A wanted band gap for SrTiO3 (I4/mcm): finding the right shear strain between [110] and [001]

A value of the shear strain between [110] and [001] is looked for at which the band gap of SrTiO3 (I4/mcm) lies within 0.004 eV of 4.435 eV. The calculations are done in VASP 6.6.1 with DD-RSH-CAM. For the relaxation of the crystal structures, which was done before these calculations, HSE06 had been used. Calculations can be run only at the following settings: 0, +1.2, +2.4 and +3.6 %.

A value of 4.351 eV is found in the first run, which is made at +3.6 %. The first run was made at an end of the range, and the value obtained was too low. Only the settings on one side therefore remain, so +1.2 % is tried next. It gives 4.424 eV. The direction of the last step was correct, but a larger change is needed. The calculation is therefore repeated at 0 %, and 4.436 eV is found. The result is close enough to the target, 4.435 eV, and no further runs are needed. In total, three runs were made. By interpolation between the runs, a value of exactly 4.435 eV is expected at about +0.10 %.